At which strain along [001] under uniaxial stress does the density of TaNbCo6 (P4/mmm) come to 10.640 g/cm³, within 0.004 g/cm³? This was determined from MACE-MPA-0 calculations in MACE 0.3.16. It should be kept in mind that calculations are possible at 0, +0.8, +1.6 and +2.4 % and at no other settings.

A first calculation was made at 0 %, giving 10.693 g/cm³. The value so far is too high. Since stretching a crystal usually lowers its density, the next run uses +1.6 %, which gives 10.640 g/cm³. The result is close enough to the target of 10.640 g/cm³, and two runs were needed in total.